The question is which of 10 crystals that contain magnesium has a band gap of 1.04 eV, within 0.20 eV. The band gap was calculated for one candidate at a time, with LDA in GPAW. Before these calculations, the structures were relaxed with a different method, PBEsol.

The mean atomic mass of each candidate is already known and is listed below.

```
candidate           mean atomic mass (u)
MgCd3Te4 (Cc)                        109
MgNi2Te3 (P6_322)                     87
Mg2BrCl3 (P-6m2)                      39
MgZnS2 (P3m1)                         38
MgSO4 (Cmcm)                          20
K2BaMgP2O8 (P-3m1)                    31
MgCN2 (I-42d)                         16
Ba2MgWO6 (Fm-3m)                      58
Mg2Zn2Te3Se (Pm)                      80
CaMg2As2 (P-3m1)                      48
```

For crystals that contain magnesium, previous results indicate that the mean atomic mass and the band gap tend to move in opposite directions: where the mean atomic mass is higher, the band gap is mostly smaller. This informs the order of candidates.

Starting with K2BaMgP2O8, the result is 5.36 eV. That is too high, so the next candidate should have a higher mean atomic mass: MgCd3Te4, at 109 u. It gave 0.92 eV. With this result, the crystal sought has been found, after two runs.